Problem: at which biaxial strain in the (001) plane does the density of Cs3Rb3Br2O2 (Fmmm) reach 3.711 g/cm³, within 0.010 g/cm³? Calculations with SevenNet-l3i5 in SevenNet answer this. Results can be obtained for -1.5, 0, +1.5 and +3 %, and for no other settings.

The first run, at -1.5 %, gives 3.785 g/cm³. So far the result is too high, and stretching a crystal usually lowers its density. This points to 0 % as the next setting. It gives 3.706 g/cm³. Here the result meets the target of 3.711 g/cm³ within the tolerance, and the search is finished. Between the runs, an interpolation gives about -0.09 % for exactly 3.711 g/cm³.